## Finding the biaxial strain in the (100) plane that gives Al5Ga2As7 (C2) a target minimum direct gap

At which biaxial strain in the (100) plane does the minimum direct gap of Al5Ga2As7 (C2) reach 2.38 eV, within 0.03 eV? This is answered here by calculations with PBE0@PBE in GPAW. All geometries had been relaxed with PBEsol prior to the calculations reported here. For reference, the available settings are -3, -1.5, 0, +1.5 and +3 %, and no others.

The first run, at 0 %, gives 2.91 eV. The value is above the target, and a single run cannot tell the direction, so we try +3 % next. The result is 2.40 eV. With this, the target of 2.38 eV is reached within the tolerance, and no further runs are needed.